For Ge (P6_3/mmc), we look for the thickness of a hydrogen-capped film with (11-20) faces at which the ionisation energy equals 4.828 eV within a tolerance of 0.060 eV. The answer is found by running SCAN calculations in VASP at several settings. The calculations start from crystal structures that had previously been relaxed with PBE. The settings available for runs are 4.1, 8.1, 12.2 and 16.2 Å, and each run uses exactly one of them.

A first calculation at 16.2 Å returns 4.390 eV. The search began at one end of the settings, where the result turned out too low. Only one direction was left open after that, and the following run, at 12.2 Å, gave 4.525 eV. Moving in the same direction as before, since the previous step fell short, the next run at 4.1 Å yields 5.581 eV. The results at 4.1 Å and 12.2 Å bracket the target. The next calculation is therefore done at 8.1 Å, in between, and yields 4.828 eV. This meets the target of 4.828 eV within the tolerance, and the search stopped after four runs in total.